Using LDA in GPAW 26.7.0, we calculate the elastic constant C12 of 10 crystals with the cubic perovskite structure one by one until we find an elastic constant C12 of 53.7 GPa within 4.0 GPa. Earlier calculations give the mean nearest-neighbour distance of each candidate, as listed in the table below.

```
candidate	mean nearest-neighbour distance (Å)
BaPbO3	2.2912
CsPbBr3	3.1188
RbCaCl3	2.8255
YAlRh3	2.3939
BaSnO3	2.2090
SrTiO3	2.0905
CsSbO3	2.2086
BaGeO3	2.1027
CsPbCl3	2.9823
TaClF3	2.1575
```

Among crystals with the cubic perovskite structure, a larger mean nearest-neighbour distance has so far mostly gone with a lower elastic constant C12. This guides the choice of the next candidate. The first calculation, for CsSbO3, gives 81.0 GPa. The value exceeds the target, so BaPbO3, with a larger mean nearest-neighbour distance of 2.2912 Å, comes next and gives 69.8 GPa. A straight line through the last two results puts the target at a mean nearest-neighbour distance of about 2.4099 Å. Of the crystals left, YAlRh3 comes nearest (2.3939 Å), and it gives 54.2 GPa. This is the crystal that meets the target of 53.7 GPa, so the search is complete.